The aim here is to find the biaxial strain in the (001) plane at which FeC5O5 (C2/c) has an in-plane stress of -0.139 GPa, give or take 0.030 GPa. Each run uses PET-OMat-S+D3(BJ) in UPET. For this, the options are -2, -1, +1 and +2 %, with nothing outside that list.

At +1 %, the first result is 0.133 GPa. -1 % comes next, because the value is too high and more stretching needs more tensile stress. This run gives -0.150 GPa.

Close enough to -0.139 GPa, so no further runs are needed. For exactly -0.139 GPa, interpolating between the runs gives a setting of about -0.92 %.